Adjusting thickness of a hydrogen-capped film with (110) faces to obtain a given electron affinity for SiC (zinc blende)

Using VASP with HSE06, I determine at which thickness of a hydrogen-capped film with (110) faces the electron affinity of SiC (zinc blende) is 2.37 eV, to within 0.03 eV. Before these calculations, I had relaxed the crystal structures with PBEsol. My calculations are restricted to the settings 6.2, 7.7, 9.2 and 10.8 Å, so I cannot evaluate any value in between.

My first calculation is at 10.8 Å, with a result of 2.98 eV. Because the starting setting was already at the edge of the range and its result was too high, the search can only move in one direction. I take 9.2 Å and obtain 2.77 eV.

The direction was right, but the step too short. At 7.7 Å, further on, the result is 2.74 eV. Moving in the same direction, I run next at 6.2 Å and obtain 2.38 eV. This is within the tolerance, so I stop here.